At which share of Ru replaced by Cu does the volume per atom of ScRu (CsCl type) reach 15.91 Å³, within 0.03 Å³? Calculations with PBEsol in VASP answer this. We can compute results at 0, 25, 50, 75 and 100 %, and at no other setting.

At 100 %, the first run yields 16.58 Å³.

The search started from an extreme setting. That run gave a value that was too high. All remaining settings therefore lie on one side. The next choice was 75 %, which gave 16.36 Å³.

By a linear estimate from the last two runs, the target lies near 24 %. The closest setting is 25 %. Its result is 16.01 Å³.

A linear estimate from the last two runs points to about 11 %. We run the closest setting, 0 %, and get 15.91 Å³.

This matches the target within the tolerance, so the search ends after four runs.